# A search of crystals that contain gallium for a given effective electron mass

Out of 15 crystals that contain gallium we seek one whose effective electron mass is 0.23 mₑ to within 0.01 mₑ, computing the effective electron mass for one candidate at a time with PBE in VASP 6.6.1. Before the search starts, the minimum direct gap of the candidates is already available from earlier calculations. The values are collected here.

| candidate | structure | minimum direct gap (eV) |
|---|---|---|
| Ga2InN3 | P6_3mc | 0.453 |
| Ga3In2P5 | I-4m2 | 0.916 |
| MgScGaO4 | R3m | 3.130 |
| AlGaPN | Pmc2_1 | 0.818 |
| CaYGaO4 | I4mm | 4.228 |
| AlGa3In2N6 | Cm | 0.985 |
| Al2Ga5As5P2 | R3m | 0.666 |
| Ga8As7P | Cm | 0.305 |
| Ga2SiO5 | Pnma | 3.206 |
| Al3GaIn4O12 | R3 | 2.132 |
| Al4Ga3As7 | R3m | 0.784 |
| AlGaAg2S4 | I-4 | 1.401 |
| Al6Ga2P7N | Cm | 0.598 |
| Lu2AlGaO6 | Cm | 3.381 |
| Ga3AlN4 | Pm | 2.217 |

For crystals that contain gallium, earlier results suggest that the minimum direct gap and the effective electron mass mostly rise together. Candidates with a larger minimum direct gap are therefore expected to have a larger effective electron mass.

Starting with MgScGaO4, the calculated effective electron mass is 0.41 mₑ. The value is too high. We move to a smaller minimum direct gap and take AlGaAg2S4 (1.401 eV), which gives 0.18 mₑ. From the last two points, a straight line suggests a minimum direct gap of about 1.777 eV. Among those left, Al3GaIn4O12 is closest at 2.132 eV. Its result is 0.23 mₑ. Al3GaIn4O12 is the crystal sought, with a value of 0.23 mₑ against a target of 0.23 mₑ, found after three runs.